For Sr2ZrSnO6 (I4/m), the biaxial strain in the (100) plane is sought at which the band gap equals 4.101 eV, with a tolerance of 0.010 eV. The values are obtained from calculations with PBEsol in GPAW 26.7.0. Calculations can be performed only at the following settings: -0.75, 0, +0.75 and +1.5 %.

A first calculation is carried out at +1.5 % and returns 3.917 eV. Because the initial run employed an extreme setting and its result fell short of the target, the search can continue in one direction only. The setting +0.75 % is taken next and yields 4.010 eV.

A straight line fitted to the last two values meets the target at approximately +0.02 %. The run at 0 %, the setting closest to this estimate, returns 4.101 eV. The target is thereby reached within the tolerance, and the search closes after three runs.